Si3GeO8 (Cmmm): determination of the biaxial strain in the (001) plane required for a specified minimum direct gap

The task is to find the biaxial strain in the (001) plane at which the minimum direct gap of Si3GeO8 (Cmmm) reaches 3.985 eV, to within 0.020 eV. Calculations with PBE in VASP are used to answer it. Relaxed structures from PBEsol served as the starting point for these calculations. For this study, calculations are possible at -0.8, 0, +0.8 and +1.6 % and at no other setting.

The initial run was made at 0 % and gave 3.937 eV.

This is too low, and a single run does not show which way to go, so a second run was made at -0.8 %. It gives 4.038 eV. The target of 3.985 eV falls between the results for the neighbouring settings -0.8 % and 0 %. Neither is within tolerance, so the search closes with no setting found. The best available is 0 % at 3.937 eV, and a straight-line estimate puts the target near -0.38 %.